For TiRu (CsCl type), we seek the pressure at which the volume per atom comes to 14.272 Å³ within 0.030 Å³, using PET-OMat-S calculations in UPET. Calculations are available only at 0, 2.5, 5, 7.5 and 10 GPa, so the answer must be chosen from these settings.

The search begins at 7.5 GPa with a value of 14.130 Å³.

Because pressure lowers the volume per atom, a value that is too low calls for a move to 5 GPa. That setting gives 14.284 Å³.

The search thus ends at 5 GPa, with 14.284 Å³ after two runs.